Which of 8 crystals of space group P2_1/m has a minimum direct gap of 3.6 eV, within 0.1 eV? Candidates are calculated one by one, using PBE in Quantum ESPRESSO 7.5. Previous calculations provide the volume per atom for each candidate, as follows.

| candidate | volume per atom (Å³) |
|---|---|
| Si2GeN4 | 11.3 |
| ZrTiO4 | 11.2 |
| Y2O3 | 13.9 |
| LaLuSe3 | 29.9 |
| ZrTiSe4 | 22.4 |
| LaLuO3 | 14.5 |
| ZrTiS4 | 19.2 |
| ZrHfO4 | 11.4 |

For crystals of space group P2_1/m, previous results indicate that the minimum direct gap is mostly smaller where the volume per atom is larger. The choice of the next candidate follows this trend.

The first candidate is LaLuSe3, with a minimum direct gap of 1.4 eV. Next comes ZrTiS4, chosen for its smaller volume per atom of 19.2 Å³ because the last result was too low, and it yields 0.6 eV. ZrTiS4 went the wrong way, against the expected trend. Evidently the volume per atom does not decide the matter alone. Next comes Si2GeN4, chosen for its smaller volume per atom of 11.3 Å³ because the last result was too low, and it yields 3.6 eV. This crystal fits the target, and the search stops here.